Question: at which biaxial strain in the (001) plane does the density of states near the Fermi level of CaPd2As2 (I4/mmm) reach 0.437 states/eV per atom, within 0.010 states/eV per atom? Calculations with PBEsol in VASP are used to answer it. For this search, runs are limited to -4.5, -3, -1.5 and 0 %.

The first run, at 0 %, gives 0.369 states/eV per atom. Because the starting setting lies at the edge of the range and its result is too low, the remaining settings all lie on one side. Of these, -1.5 % is run next and yields 0.386 states/eV per atom. Still short of the target, so the setting is pushed further to -3 %. Result: 0.413 states/eV per atom. A straight line through the two latest results gives about -4.3 %. The nearest setting that can be used is -4.5 %. It gives 0.464 states/eV per atom. No available setting meets the target. The neighbouring settings -4.5 % and -3 % give results on either side of 0.437 states/eV per atom, both outside the tolerance. Closest is -3 %, with 0.413 states/eV per atom. Linear interpolation between the two places the target at about -3.7 %.